Selecting a crystal from films that contain antimony by its ionisation energy

Among 10 films that contain antimony, we seek one whose ionisation energy equals 4.697 eV within 0.020 eV, evaluating the candidates one after another with PBEsol in VASP 6.6.1.

Values of the band gap from earlier calculations are available for all candidates and appear in the table that follows.

| candidate | crystal structure | film | band gap (eV) |
|---|---|---|---|
| AlIn2SbP2(100) | Imm2 | 4.2 Å | 1.4 |
| GaSb(11-20) | wurtzite | 8.6 Å | 0.9 |
| Al4GaSb4P(11-20) | R3m | 4.3 Å | 1.4 |
| Sb2AsS2(110) | C2/m | 14.7 Å | 0.2 |
| AlGa2Sb2As(010) | Imm2 | 8.5 Å | 0.6 |
| GaAlSb2(100) | P-4m2 | 10.9 Å | 0.4 |
| In3SbP2(010) | Imm2 | 12.9 Å | 0.5 |
| Ga2InSb3(11-20) | P3m1 | 6.6 Å | 0.0 |
| AlGa4Sb5(100) | Imm2 | 4.3 Å | 1.0 |
| Al3Ga2Sb5(100) | Imm2 | 4.4 Å | 1.2 |

Since earlier results for films that contain antimony show a larger band gap mostly accompanying a higher ionisation energy, the search among them relied on this tendency.

For the first candidate, Al3Ga2Sb5(100), the calculation gives 5.019 eV.

The result is above the target, so In3SbP2(010), with a smaller band gap of 0.5 eV, is calculated next and gives 4.600 eV.

From the last two results, a linear estimate suggests a band gap of about 0.7 eV. Among the remaining crystals, AlGa2Sb2As(010) (0.6 eV) lies nearest and gives 4.686 eV.

That places it within the tolerance, and the search concludes after three runs.